Using VASP with LDA, candidates among 11 crystals that contain titanium are calculated one by one until one has a band gap of 4.0 eV, within 0.2 eV.

Already available for all candidates is the mean atomic mass:

| candidate | mean atomic mass (u) |
|---|---|
| Ti2Nb2MnFe7 (P3m1) | 60.62 |
| TiSiO4 (P-6m2) | 23.32 |
| Ba2TiTaO6 (Fm-3m) | 59.95 |
| TiC (zinc blende) | 29.94 |
| Hf4TiSi2GeO16 (P-4m2) | 47.78 |
| LiTi2 (I4/mmm) | 34.22 |
| ZrTiSn2O6 (P4mm) | 47.25 |
| Ti3Cu4 (I4/mmm) | 56.83 |
| TiAgIr2 (P4/mmm) | 135.04 |
| HfTi3O8 (P2/m) | 37.51 |
| ZrTiGe2O6 (I4mm) | 38.03 |

Choice of candidate uses a trend from earlier results: among crystals that contain titanium, those with a higher mean atomic mass mostly have a smaller band gap.

Starting with Ba2TiTaO6, the band gap comes out at 0.0 eV. The result lies below the target. The next candidate therefore has a lower mean atomic mass: TiSiO4, at 23.32 u, which gives 4.0 eV. Close enough to 4.0 eV, so this crystal is the answer. Stopped after two runs.